# Searching among crystals of space group F-43m that contain oxygen for a crystal with a chosen band gap

This search looks among 13 crystals of space group F-43m that contain oxygen for a band gap of 0.9 eV within 0.1 eV. Each candidate is calculated in turn with PBEsol in CP2K. Known values of mean atomic mass for the candidates are collected below.

| candidate | mean atomic mass (u) |
|---|---|
| MgAl4CdO8 | 27 |
| CaMgRh4O8 | 43 |
| SrCaFePbO6 | 49 |
| KSrTaNbO6 | 50 |
| CsLiCrO4 | 37 |
| K2GaBO4 | 28 |
| LaTiAlGeO6 | 38 |
| SiCO4 | 17 |
| LaTiAlSnO6 | 43 |
| KSrNbBiO6 | 52 |
| KBaHfNbO6 | 54 |
| LaTiAlPbO6 | 52 |
| KNaTaNbO6 | 43 |

Guiding the choice is a rule from earlier results for crystals of space group F-43m that contain oxygen: as mean atomic mass rises, band gap mostly falls.

The first candidate is SrCaFePbO6, with a band gap of 0.0 eV. Too low. Next is CaMgRh4O8, whose mean atomic mass of 43 u is lower, with a result of 0.9 eV. That matches 0.9 eV closely enough, so the search stops after two runs.